**Setting the longitudinal speed of sound of BaAlGeH (P3m1) through the choice of pressure**

The aim is the pressure that brings the longitudinal speed of sound of BaAlGeH (P3m1) to 5.3 km/s, within 0.1 km/s. Calculations with PBEsol in Quantum ESPRESSO 7.5 answer this. Computations were restricted to 0, 2, 4 and 8 GPa.

We start at 0 GPa, which gives 4.7 km/s. The value from the first run, made at an extreme setting, is below the target. The search therefore moves to the settings on one side, starting with 2 GPa, which gives 4.9 km/s. The step was in the right direction but too short. Going further, to 4 GPa, gives 5.0 km/s. A straight line through the last two runs reaches the target at about 10.0 GPa. The nearest available setting, 8 GPa, gives 5.3 km/s. This is within tolerance of the target, and the search ends.

All runs described above are listed below in the order in which they were performed.

| pressure (GPa) | longitudinal speed of sound (km/s) |
|---|---|
| 0 | 4.7 |
| 2 | 4.9 |
| 4 | 5.0 |
| 8 | 5.3 |